### Adjusting the pressure to reach a set volume per atom in ZrRu (CsCl type)

At which pressure does the volume per atom of ZrRu (CsCl type) come to 16.570 Å³, within 0.030 Å³? This was determined from PBEsol calculations performed in VASP 6.6.1. Runs are available at 0, 2, 4, 6 and 8 GPa and at no other settings.

The first run was performed at 0 GPa and gave 16.884 Å³. The current result was too high, and given that pressure lowers the volume per atom, the appropriate next setting was 4 GPa. This run returned 16.560 Å³. This meets the target: at 4 GPa, the value is 16.560 Å³, reached after two runs.